The biaxial strain in the (10-10) plane is varied for GaB4N5 (R3m). The aim is a density of 4.28 g/cm³, with a tolerance of 0.01 g/cm³. VASP computes each run with PBEsol. Only the following settings can be computed: -1, 0, +1 and +2 %.

We start at -1 %. The result is 4.49 g/cm³. The value so far is too high. We know that stretching a crystal usually lowers its density. The next setting is therefore 0 %. It gives 4.42 g/cm³. A straight line through the last two runs reaches the target at about +2.0 %. The nearest available setting is +2 %. It gives 4.28 g/cm³. The target of 4.28 g/cm³ is met within the tolerance. The search stops here.